Our task is to find the biaxial strain in the (100) plane at which ScAlSi2O7 (C2) has an effective electron mass of 1.693 mₑ, within 0.006 mₑ. Calculations with PBE, run in VASP, will answer it. Only the settings -1.5, -0.75, 0, +0.75 and +1.5 % are open to calculation, and no values in between can be tried.

Starting at 0 %, we find 1.775 mₑ. The value is too high, but from one run we cannot tell the direction. So we try -1.5 %, which gives 1.905 mₑ.

A straight line through the last two runs reaches the target at about +0.95 %. The nearest setting available is +0.75 %, which gives 1.711 mₑ. The last step went the right way but not far enough, so we go on to +1.5 %. This gives 1.681 mₑ. Linear interpolation between +0.75 % and +1.5 % suggests the target of 1.693 mₑ would be reached at about +1.20 %, but that is not one of the available settings. Neither +0.75 % nor +1.5 % lands within the tolerance. The closer one is +1.5 %, which gives 1.681 mₑ.